Which of 13 crystals that contain oxygen has a Debye temperature of 644 K, within 20 K? We calculate the Debye temperature with r2SCAN in the unnamed code, one candidate after another. For each candidate, the volume per atom is already known from earlier calculations:

| candidate | structure | volume per atom (Å³) |
|---|---|---|
| ZrSiN2O | P2_1 | 15.69 |
| ScAlGaInO6 | R3 | 10.57 |
| GaPO4 | I-4 | 14.87 |
| VO2 | fluorite | 8.71 |
| Mg2Sb3AsO12 | Cmm2 | 10.74 |
| HfO2 | I4_1/amd | 14.01 |
| MgZn2CdO4 | Amm2 | 13.41 |
| Ba2NaCu2AgO4 | P-1 | 18.02 |
| Mg2VO3 | C2/m | 9.48 |
| SnO2 | I-42d | 22.36 |
| Cu4SO | P-43m | 15.84 |
| ThGeO4 | I4_1/amd | 14.39 |
| HfTiCO | P4/mmm | 10.96 |

Earlier results establish a rule that holds for crystals that contain oxygen: as the volume per atom rises, the Debye temperature mostly falls. This rule steers the search.

The first candidate is Mg2VO3, and its Debye temperature comes out as 842 K. The value exceeds the target, so we move to MgZn2CdO4, whose volume per atom of 13.41 Å³ is larger. It gives 334 K. A straight line through the last two results puts the target at a volume per atom of about 11.01 Å³. Of the remaining candidates, HfTiCO comes closest, with 10.96 Å³, and gives 599 K. From a linear estimate through the last two results, the target lies at a volume per atom of about 10.54 Å³. The closest remaining crystal, ScAlGaInO6 (10.57 Å³), gives 633 K. The value lies within the tolerance, so this is the crystal in question and no further candidates need checking.